Using r2SCAN+D3(BJ) in VASP, we look for the biaxial strain in the (001) plane that gives SiGeSn2O8 (P2/m) a band gap of 1.67 eV, within 0.01 eV. The geometry of each crystal comes from an earlier relaxation with PBE, which is a different method from the one used here. For this question the available settings are 0, +0.75, +1.5 and +2.25 %, and the answer must be drawn from among them.

The search starts at 0 %, where the calculation gives 1.85 eV.

The first run used a setting at one end of the available range, and its value came out too high. Only the settings on one side of it therefore remain, and the next is +0.75 %, which gives 1.76 eV.

By a linear estimate from the two latest runs the target lies at about +1.50 %, so the next run is made at +1.5 %, the nearest setting available. It gives 1.67 eV.

This is close enough to the target, and no further run is needed.

All runs discussed so far are collected in the following table, in the order in which they were carried out.

```
strain (%)  band gap (eV)
0                    1.85
0.75                 1.76
1.5                  1.67
```